Finding the pressure at which TaWMo2Si4Ge4 (Imm2) has the desired lattice parameter b

This search concerns TaWMo2Si4Ge4 (Imm2): which pressure brings its lattice parameter b to 9.1639 Å, within 0.0100 Å? Each run is a calculation with PBE in VASP. Calculations are possible at 0, 5, 10 and 20 GPa and at no other settings.

The search begins at 0 GPa, with a result of 9.3299 Å. As pressure usually shortens the lattice parameters, and the present result is too high, the setting 10 GPa lies on the appropriate side. Its run gives 9.1684 Å. This is within the tolerance, and the search ends here.